For CoPtO2 (R-3m), we need the biaxial strain in the (0001) plane at which its mean nearest-neighbour distance comes to 1.912 Å within 0.001 Å. We find it with PET-MAD-S 1.6 runs in UPET. We can run at -1.2, 0, +1.2 and +2.4 % only.

Starting at 0 %, the calculation yields 1.919 Å. Next comes -1.2 %, chosen because stretching a crystal usually moves its atoms apart and the value so far is too high. This run gives 1.912 Å. That is close enough to the target of 1.912 Å, and the search stops here.